Control of the Poisson's ratio of Ga2In6Te3Se5 (Pm) by the share of In replaced by Al

Calculations with MACE-MPA-0+D3(BJ) in MACE locate the share of In replaced by Al at which the Poisson's ratio of Ga2In6Te3Se5 (Pm) comes to 0.2774, accepting a deviation of 0.0010. We compute this quantity only at 16.7, 66.7, 83.3 and 100 %.

The first run, at 100 %, gives 0.2574. The search starts at one end of the range, where the value turns out too low. The remaining settings all lie on one side, and the run with 83.3 % returns 0.2594. This moves toward the target without reaching it. A further step to 16.7 % gives 0.2775. This run satisfies the tolerance and completes the search.